Problem: at which biaxial strain in the (0001) plane does the mean nearest-neighbour distance of Ge2PbTe3 (P-3m1) reach 3.050 Å, within 0.001 Å? Calculations with PBE in GPAW answer this. Admissible settings: -0.5, 0, +0.5 and +1 %. No intermediate values can be computed.

The search begins at 0 %, where the value is 3.056 Å. The current result is too high. It is known that stretching a crystal usually moves its atoms apart. The search therefore moves to -0.5 %, which yields 3.050 Å. The result lies within the tolerance, and the search stops here, after two runs.